We searched 11 crystals of space group P3m1 for a minimum optical phonon frequency of 24.20 cm⁻¹ within 4.00 cm⁻¹, calculating one candidate at a time with PET-OMat-S in UPET. The table lists the bulk modulus of each candidate, taken from earlier calculations.

```
candidate,bulk modulus (GPa)
ZrTiVN3,245
Mg6TeSe4S,43
CoNiPt2,214
Al6CoIr3,158
HfNb3Mo2C3,210
Ge2SnPb3C2,49
NiRhRu2,250
TiWC,223
TiVCrN3,248
Co10NiAg,172
NbAl2Mo3N6,293
```

Earlier results for crystals of space group P3m1 show that those with a higher bulk modulus mostly have a higher minimum optical phonon frequency, which guides the choice.

The search begins with ZrTiVN3, at 139.50 cm⁻¹. Since the value is too high, we pick Ge2SnPb3C2 with its lower bulk modulus (49 GPa) and obtain 32.03 cm⁻¹. Above the target, hence Mg6TeSe4S next, whose bulk modulus of 43 GPa is lower. Result: 26.24 cm⁻¹. At 26.24 cm⁻¹, Mg6TeSe4S satisfies the target of 24.20 cm⁻¹ after three runs.